The aim is to find which of 9 crystals that contain potassium has a minimum direct gap of 7.838 eV, within 0.300 eV. The minimum direct gap is calculated for one candidate at a time with G0W0@PBE in VASP 6.6.1. Before these calculations, the structures were relaxed with a different method, PBEsol. The following table gives the known mean atomic mass of each candidate.

| candidate | mean atomic mass (u) |
|---|---|
| Rb2KTaO8 (I-42m) | 43.25 |
| KNO2 (Cm) | 21.28 |
| K3AuO (Pm-3m) | 66.05 |
| KCdF3 (cubic perovskite) | 41.70 |
| KZnF3 (cubic perovskite) | 32.29 |
| KZnAs (P-6m2) | 59.80 |
| KHgF3 (cubic perovskite) | 59.34 |
| K2LiBiCl6 (P4/mmm) | 50.68 |
| KTi2BiO6 (P4/mmm) | 43.98 |

For crystals that contain potassium, earlier results show that a higher mean atomic mass mostly goes with a smaller minimum direct gap, and the choice of candidates followed this trend.

For the first candidate, Rb2KTaO8, the result is 6.393 eV.

This is too low, so a crystal with a lower mean atomic mass is next: KZnF3, whose mean atomic mass is 32.29 u. It gives 9.154 eV.

A straight line through the last two results puts the target at a mean atomic mass of about 37.51 u. Of the remaining candidates, KCdF3 comes nearest (41.70 u), and it gives 7.918 eV.

The result matches the target of 7.838 eV within the tolerance, so this crystal is the one sought.